Identification of a crystal of prescribed work function among films with (100) faces

For 11 films with (100) faces, the work function is computed one by one with PBE using SIESTA, until a value of 8.677 eV within 0.100 eV is found. In the following table, the mean nearest-neighbour distance known from earlier calculations is shown for each candidate.

| candidate | crystal structure | film | mean nearest-neighbour distance (Å) |
|---|---|---|---|
| TiNbO4(100) | Cmmm | 9.9 Å | 1.938 |
| HfTiN(100) | Cmmm | 7.0 Å | 2.125 |
| Ti2Mo3(100) | – | 13 Å, Ti at the surface | 2.649 |
| HfCo2Si2(100) | I4/mmm | 7.4 Å | 2.346 |
| AlCo2Ni(100) | I4/mmm | 7.1 Å | 2.443 |
| RbHg2(100) | Imma | 5.3 Å | 3.220 |
| Zn3Ge(100) | I4/mmm | 6.0 Å | 2.761 |
| Ba4Sr(100) | I4/m | 10.8 Å | 4.091 |
| TaVN2(100) | Imm2 | 7.1 Å | 2.065 |
| PdF4(100) | I4_1md | 9.9 Å | 1.917 |
| PdPtSi2(100) | Pmn2_1 | 3.6 Å | 2.453 |

Earlier results for films with (100) faces show that a larger mean nearest-neighbour distance mostly goes with a smaller work function. This is used to guide the choice of candidates.

The first crystal calculated is Ba4Sr(100), with a work function of 0.700 eV. Too low a value calls for a smaller mean nearest-neighbour distance, and PdF4(100), with 1.917 Å, is calculated next, yielding 8.639 eV. This is the crystal that was sought, and the search ends after two runs.